**Finding the biaxial strain in the (0001) plane at which MgZnTe2 (P3m1) reaches a target minimum direct gap**

This search varies the biaxial strain in the (0001) plane for MgZnTe2 (P3m1) until its minimum direct gap comes within 0.01 eV of 1.38 eV. Each run uses PBE+D3(BJ) in SIESTA 5.4.2. Runs are possible only at -1.6, -0.8, 0, +0.8 and +1.6 %.

We start at 0 % and get 1.45 eV. The value lies above the target, and a single point gives no direction. We therefore try -0.8 % and get 1.49 eV. A straight line through the last two runs reaches the target near +1.40 %. The nearest available setting is +1.6 %, which gives 1.25 eV. The target lies between the results at 0 % and +1.6 %, so the next run uses +0.8 %, between the two. It gives 1.38 eV. That is within the tolerance. The search ends after four runs.